## A survey of point defects in crystals that contain antimony in pursuit of a target change in volume per atom

Among 15 point defects in crystals that contain antimony, the search is for a crystal with a change in volume per atom of -2.332 %, allowing 0.200 %. Each candidate's change in volume per atom is computed in turn with PBE+D3(BJ) in GPAW 26.7.0. Previous calculations have established the distance to the site's neighbours of all the candidates, which are summarised in the table below.

```
candidate    crystal structure                      defect  mean distance to neighbours (Å)
BiSbTe3                   R-3m   P-doped, cell of 30 atoms                           2.6578
BiSb3Te6                   R3m  As-doped, cell of 30 atoms                           2.7702
GaSbTe3                    R3m                      25% Pb                           3.0869
GaSbTeSe2                  R3m  Bi-doped, cell of 35 atoms                           3.0011
BaCdSbF                 P4/nmm                      25% Te                           2.9987
VSbSe4                   P-6m2   W-doped, cell of 24 atoms                           2.5514
PbBi2Sb2Te7               P3m1  Mg-doped, cell of 36 atoms                           2.9750
BiSbTe2Se                  R3m  Br-doped, cell of 30 atoms                           3.0689
Bi2Sb2Te5S                  Cm  Ge-doped, cell of 30 atoms                           2.9812
YBi2SbS6                    Cm                    8.33% Br                           3.0832
SbTe                     P-3m1                    16.7% Bi                           2.9843
Sb2SeSI2                Pmc2_1  Bi-doped, cell of 24 atoms                           3.0063
Sb2Te3                    R-3m  Bi-doped, cell of 35 atoms                           3.0391
Sb4Se3SI4                   Pm  Cl-doped, cell of 24 atoms                           2.8685
Sb2Te2Se                    Cm                       25% I                           3.2255
```

Among point defects in crystals that contain antimony, previous calculations indicate that a larger distance to the site's neighbours usually goes with a larger change in volume per atom. This trend informs which candidate to examine next.

For As-doped BiSb3Te6, the first crystal examined, the result is -1.928 %.

Since the value is too high, the next candidate should have a smaller distance to the site's neighbours. P-doped BiSbTe3, with 2.6578 Å, gives -2.346 %.

This crystal fulfils the requirement, and no further candidates need to be examined.